**Locating the biaxial strain in the (001) plane at which ReW3 (P2/m) attains a target volume per atom**

Calculations with PBE, performed in the unnamed plane-wave code, are used to determine the biaxial strain in the (001) plane at which the volume per atom of ReW3 (P2/m) equals 15.68 Å³ to within 0.03 Å³. Within this study, a crystal can be evaluated at -1, 0, +1 and +2 % only.

At 0 %, the initial calculation yields 15.85 Å³.

So far the value is too high. It is known that stretching a crystal usually gives it more volume. The search therefore moves to -1 %, and the result is 15.67 Å³.

This agrees with the target of 15.68 Å³ within the tolerance, and the search ends after two runs.